**Which of the crystals that contain titanium has the wanted density?**

Which crystal has a density of 7.9 g/cm³, within 0.1 g/cm³? There are 11 crystals that contain titanium to choose from. We calculate the density for one at a time, with PET-MAD-S 1.6 in UPET.

The mean atomic mass is known in advance for each crystal. Here are the values.

| candidate | structure | mean atomic mass (u) |
|---|---|---|
| Ti2W3 | C2/m | 129.5 |
| TiTaVMoSi8 | Pmm2 | 50.0 |
| Lu2Ti2O7 | Fd-3m | 50.7 |
| Ti3Al2W | P4/mmm | 63.6 |
| TiP2S6 | Fdd2 | 33.6 |
| TiRh | P4/mmm | 75.4 |
| TiPdSi2 | Pmn2_1 | 52.6 |
| TiSnO4 | I4_1md | 38.4 |
| TiMo4 | Fmmm | 86.3 |
| TiVC2 | P4/mmm | 30.7 |
| TiTaAlC | R3m | 67.0 |

Among crystals that contain titanium, a higher mean atomic mass mostly goes with a higher density. This is known from earlier results, and it guides our choice.

1. First we calculate Ti3Al2W. This gives 6.6 g/cm³.
2. Too low. We move to a higher mean atomic mass and choose TiRh (75.4 u). This gives 8.4 g/cm³.
3. A straight line through the last two results puts the target at a mean atomic mass of about 72.1 u. Of the crystals left, TiTaAlC comes nearest, with 67.0 u. It gives 7.9 g/cm³.

So this is the crystal we wanted. The search took three runs.